Finding the thickness of a film with (11-20) faces at which MgBe2As2 (P-3m1) reaches a chosen band gap

For MgBe2As2 (P-3m1), we look for the thickness of a film with (11-20) faces that brings the band gap to 1.247 eV, allowing a tolerance of 0.050 eV. Each run is a calculation with HSE06@PBE in GPAW. The crystal structures were relaxed beforehand with r2SCAN. We should keep in mind that runs can only be made at the following settings: 3.8, 7.5, 11.3 and 15.1 Å.

The first run, at 11.3 Å, gives 1.384 eV. The result lies above the target, and one run alone does not tell us the direction. At 15.1 Å we get 1.248 eV. That meets the tolerance, and we can stop after two runs.